Which share of Ga replaced by Al gives Ga5InN6 (Cm) a mean nearest-neighbour distance of 1.910 Å, to within 0.002 Å? PBEsol runs in VASP 6.6.1 settle this. Runs are possible only at the following settings: 0, 20, 60, 80 and 100 %.

The first run, at 100 %, gives 1.906 Å. With the first run at the edge of the range already too low, the remaining candidates all lie on one side. The next is 80 %, with 1.911 Å. This meets the target: 80 % gives 1.911 Å, after two runs. For exactly 1.910 Å, interpolation between runs gives about 84.0 %.